Among 13 crystals of three elements, which one reaches a band gap of 1.33 eV, within 0.09 eV? Calculations with r2SCAN in VASP go through them one at a time. The structures used here had been relaxed beforehand with a different method, PBE. Each candidate's mean atomic mass is already available. Here they are.

| candidate | mean atomic mass (u) |
|---|---|
| BiSbO4 (P-4m2) | 65.79 |
| Al2InN3 (R3) | 35.13 |
| Na2AuAs (Cmcm) | 79.47 |
| HfTiGe2 (Pmn2_1) | 92.90 |
| Zr3Hf2Se10 (C2/m) | 94.69 |
| ZnAl2O4 (spinel) | 26.19 |
| HfNbC2 (R-3m) | 73.85 |
| MgZn4O5 (R3m) | 36.58 |
| Zn4PbS5 (I-4m2) | 62.90 |
| TiTaN (P4/nmm) | 80.94 |
| Al2CO (Ima2) | 20.49 |
| HfSiC2 (R3m) | 57.65 |
| ZrHf3N4 (Imm2) | 85.34 |

Earlier results for crystals of three elements show that those with a higher mean atomic mass mostly have a smaller band gap, which helps guide the choice. For the first candidate, ZnAl2O4, the calculated band gap is 4.51 eV. Too high, so the next pick has a higher mean atomic mass. That is ZrHf3N4, at 85.34 u, and it comes out at 0.00 eV. Using a linear estimate, a mean atomic mass of about 67.90 u should hit the target. The best match left is BiSbO4, with 65.79 u, and its result is 0.00 eV. The result is below the target. Moving to a lower mean atomic mass, we try MgZn4O5 (36.58 u), which gives 1.37 eV. That is a match, which ends the search after four runs.